Calculations with PET-OMat-S in UPET 0.3.1 are made, candidate by candidate, to find which of 11 crystals that contain gallium reaches a Young's modulus of 125 GPa within 6 GPa.

The table below lists the mean nearest-neighbour distance of each candidate, taken from earlier calculations.

```
candidate	mean nearest-neighbour distance (Å)
Ga5InP6 (P3m1)	2.39
Ga5C3N (P6_3mc)	1.99
AlGa4P5 (I-4)	2.38
AlGaIn10N12 (I-42m)	2.12
GaAuO2 (R-3m)	2.05
Ga4SbAs3 (P-43m)	2.53
AlGa3Sb2P2 (Fmm2)	2.49
GaCu6Bi (P-6m2)	2.59
Cr3GaB4 (Pmmm)	1.96
GaAuTe2 (R-3m)	2.92
Zn3Ga3SbAs2S3 (Cm)	2.42
```

The choice is guided by earlier results for crystals that contain gallium, in which a larger mean nearest-neighbour distance mostly came with a lower Young's modulus.

For AlGa3Sb2P2, the first candidate, a Young's modulus of 88 GPa is obtained.

A smaller mean nearest-neighbour distance is sought because the last value is too low. The candidate AlGa4P5 (2.38 Å) is taken and gives 122 GPa.

This crystal is therefore the one sought, and the search ends after two runs.